We searched for the share of Zn replaced by Cd that brought the volume per atom of ZnTe (wurtzite) to 34.96 Å³, within 0.30 Å³, using AM05 calculations performed with SIESTA. The grid of settings comprised 0, 16.7, 66.7, 83.3 and 100 % only.

Starting at 16.7 %, we obtained 29.91 Å³.

Since the value was below the target and one run gave no indication of direction, a second calculation was performed at 0 %, yielding 29.02 Å³.

As the last step had increased the distance to the target, the next run was made at 66.7 % instead, with the result 32.73 Å³.

Proceeding further in the same direction, to 83.3 %, gave 33.79 Å³.

Since the previous step was in the correct direction but too small, a run at 100 %, further along, was carried out. It yielded 34.85 Å³.

This was within the tolerance, and the search ended.